The task is to find which of 13 films that contain cobalt reaches a density of states near the Fermi level of 0.998 states/eV per atom ±0.040 states/eV per atom. Candidates are run one by one with PBEsol in the unnamed code. Earlier calculations give the mean nearest-neighbour distance of each candidate:

```
candidate        crystal structure                     film  mean nearest-neighbour distance (Å)
CoMo(101)                        –   8 Å, Co at the surface                               2.5013
Fe2Co(010)                    Fmmm                    9.9 Å                               2.3949
FeCo5(11-20)                 P-6m2                    6.1 Å                               2.3725
CoS(10-10)               NiAs type                   14.3 Å                               2.2358
CoNiCu(100)                   I4mm                    3.7 Å                               2.3275
CoPtSi2(100)                Pmn2_1                   10.3 Å                               2.2752
FeCo3(11-20)                 P-6m2                    6.1 Å                               2.3716
Fe2Co4Ni(100)                 C2/m                    9.9 Å                               2.4111
Mg3CoO4(110)                     –  12 Å, Co at the surface                               2.0556
Co2CuAgSi4(010)                  –  11 Å, Ag at the surface                               2.3016
CoCu2Ru(11-20)                P3m1                    3.9 Å                               2.3881
Al4GaCo5(110)               P4/mmm                    8.0 Å                               2.4094
AlCoAg(100)                   I4mm                    7.2 Å                               2.4381
```

Among films that contain cobalt, those with a larger mean nearest-neighbour distance have mostly had a higher density of states near the Fermi level in earlier results. That guides which candidate to try.

The first candidate is Mg3CoO4(110), with a density of states near the Fermi level of 0.325 states/eV per atom. As the value fell short of the target, Co2CuAgSi4(010), whose mean nearest-neighbour distance is larger at 2.3016 Å, was calculated next and gave 0.452 states/eV per atom. Fell short. Next, CoMo(101), whose mean nearest-neighbour distance is larger at 2.5013 Å, gives 1.268 states/eV per atom. By a linear estimate the target needs a mean nearest-neighbour distance of about 2.4352 Å. I ran AlCoAg(100) (2.4381 Å), the nearest remaining, and got 1.022 states/eV per atom. So this one matches 0.998 states/eV per atom, and the search ends here.